Search for a given maximum zone-centre phonon frequency without LO shift among crystals that contain oxygen

The question addressed here is which of 16 crystals that contain oxygen has a maximum zone-centre phonon frequency without LO shift of 527 cm⁻¹, within 20 cm⁻¹. The maximum zone-centre phonon frequency without LO shift is calculated for one candidate at a time with SevenNet-0 in SevenNet.

Earlier calculations provide the mean nearest-neighbour distance of each candidate, as listed in the following table.

```
candidate         mean nearest-neighbour distance (Å)
HfNbPb2O6 (Pmm2)                                 2.15
Li8GePbO8 (Amm2)                                 1.92
Os2As2O7 (Fd-3m)                                 2.04
Sr3ZrOsO7 (I4mm)                                 2.17
BaCa3O (Pm-3m)                                   2.85
LuTaO4 (P-4m2)                                   2.10
KScZr2O6 (Pmm2)                                  2.11
BaTaSbO6 (P312)                                  2.10
LuYO3 (R-3c)                                     2.19
LaMgScO4 (I4mm)                                  1.99
AuBO2 (P3m1)                                     1.65
SiO2 (I4_1/amd)                                  1.77
HfWO5 (Amm2)                                     1.93
AlAuO2 (R-3m)                                    1.99
NaAgO (P4/mmm)                                   2.21
Sr2PbO3 (Immm)                                   2.32
```

In crystals that contain oxygen, a larger mean nearest-neighbour distance has usually been associated with a lower maximum zone-centre phonon frequency without LO shift. This observation, limited to crystals that contain oxygen, guides the order in which candidates are examined.

1. The first candidate is AlAuO2, and its maximum zone-centre phonon frequency without LO shift comes out at 659 cm⁻¹.
2. Because this value is above the target, the next calculation concerns KScZr2O6, whose mean nearest-neighbour distance is larger, at 2.11 Å. It returns 712 cm⁻¹.
3. Against the expectation from the rule of thumb, KScZr2O6 gives a value further from the target. The mean nearest-neighbour distance is therefore not the sole factor, and the search proceeds. As the result is too high, Sr2PbO3 is chosen next, its mean nearest-neighbour distance of 2.32 Å being larger. It produces 453 cm⁻¹.
4. According to a straight line through the two most recent results, the target corresponds to a mean nearest-neighbour distance of about 2.26 Å. The candidate closest to this value is NaAgO, with 2.21 Å, and it produces 527 cm⁻¹.

This crystal thus satisfies the condition of the search, which ends here.